Among 11 crystals that contain molybdenum, one is sought whose density equals 3.922 g/cm³ to within 0.300 g/cm³. Calculations with PBE in the unnamed plane-wave code are made for a single candidate at a time. The search is guided by the mean atomic mass, which is already known for all candidates:

| candidate | mean atomic mass (u) |
|---|---|
| Mo3N (P6_3/mmc) | 75.5 |
| LiMg6Mo (R-3m) | 31.1 |
| WMo3Ge8 (P4/mmm) | 87.7 |
| MoF (zinc blende) | 57.5 |
| TiMoSe4 (P6/mmm) | 76.6 |
| Mo2H5 (P4mm) | 28.1 |
| ZrMo3 (Cu3Au type) | 94.8 |
| Ti4Mo (I4/m) | 57.5 |
| Ir4Mo (P6/mmm) | 173.0 |
| VMo3S8 (P-3m1) | 49.6 |
| Mo2Te (P6_3/mmc) | 106.5 |

Among crystals that contain molybdenum, a higher mean atomic mass has mostly gone with a higher density in earlier results. This trend is used to choose which candidate to try.

LiMg6Mo is taken first, and its density is 2.147 g/cm³. This is too low, so a crystal with a higher mean atomic mass comes next: VMo3S8, whose mean atomic mass is 49.6 u. It gives 4.115 g/cm³. The result is within tolerance of the target, which identifies this as the crystal sought.